**Finding the right biaxial strain in the (110) plane for a chosen strain normal to the plane in GaN (rock salt)**

The task is to find the biaxial strain in the (110) plane at which GaN (rock salt) has a strain normal to the plane of 0.8 %, within 0.1 %, using PET-OMat-S calculations in UPET 0.3.1. Runs are possible at -1.5, -0.75, +0.75 and +1.5 %, and at no other settings.

At +1.5 %, the starting point, the result is −0.6 %. The result so far is too low, and physics points the way: a crystal that is stretched in a plane usually gets thinner across it. Moving accordingly to −0.75 % gives 0.3 %.

The last two points, joined by a straight line, suggest about −2.00 %. Taking the nearest setting, −1.5 %, the result is 0.8 %. That is within the tolerance, so the search ends after three runs.